Finding the biaxial strain in the (001) plane that gives CaTiO3 (I4/mcm) the density we want

Which biaxial strain in the (001) plane gives CaTiO3 (I4/mcm) a density of 4.06 g/cm³, to within 0.01 g/cm³? We find out by calculating with PBE in VASP 6.6.1. We can only run calculations at -2.4, -1.2, 0, +1.2 and +2.4 %, so those are the settings we have to work with.

Our first try is at 0 %, and it comes out at 3.93 g/cm³. Right now we are too low. Here the physics helps: stretching a crystal usually lowers its density. That points us to -1.2 %, which gives 4.00 g/cm³.

Fitting a straight line to the last two results, we land at roughly -2.2 %. The closest setting is -2.4 %, and there we get 4.06 g/cm³. That is within the tolerance, so we stop here after three runs.